At which pressure does the band gap of Si2GeSnO8 (Immm) reach 4.896 eV, within 0.030 eV? Calculations with HSE06@PBE in GPAW answer this. The structures used here are not relaxed with the present method but had been relaxed earlier with PBEsol. Calculations are available only at the following settings: 0, 3, 6, 9 and 12 GPa.

Starting at 6 GPa, we find 4.728 eV. Too low, then. To learn which way the value moves, a second run is made at 0 GPa, yielding 4.408 eV.

A straight line through the last two points meets the target at about 9.2 GPa. The nearest available setting, 9 GPa, yields 4.879 eV. The target of 4.896 eV is thus met within the tolerance, and the search ends.